## Choosing the strain along [001] under uniaxial stress that gives Ti2SiGe3 (C2) a wanted uniaxial stress

The question is at which strain along [001] under uniaxial stress the uniaxial stress of Ti2SiGe3 (C2) reaches -2.86 GPa, within 0.30 GPa. Calculations with r2SCAN in GPAW answer it. The available settings are limited to -1, -0.5, +0.5 and +1 %.

The search starts at +1 %. The result is 2.64 GPa. The last value was too high. It is known that more stretching needs more tensile stress. We therefore try -0.5 %. With this setting the result is -1.38 GPa. By a linear estimate, the target lies at about -1.05 %. We take the nearest available setting, -1 %. The result is -2.81 GPa. That meets the target of -2.86 GPa. No further runs are needed.

The table below lists all runs described above, in the order in which they were made.

| strain (%) | uniaxial stress (GPa) |
|---|---|
| 1 | 2.64 |
| -0.5 | -1.38 |
| -1 | -2.81 |